This search looked for the strain along [11-20] under uniaxial stress at which Hf2Ti2VN5 (R-3m) had a mean nearest-neighbour distance of 2.131 Å, within 0.001 Å. All runs used PET-OMAD-S in UPET. The available settings were -4.5, -3, -1.5 and 0 %, and no runs were made at other values.

Starting at −4.5 %, the calculation returned 2.115 Å.

The next setting followed from physics: stretching a crystal usually moves its atoms apart. As the value was too low, we ran −3 %, which gave 2.123 Å.

Drawing a straight line through the last two results gave about −1.5 % for the target. The run at −1.5 %, the nearest possible setting, gave 2.131 Å.

With this result inside the tolerance, the search was complete after three runs.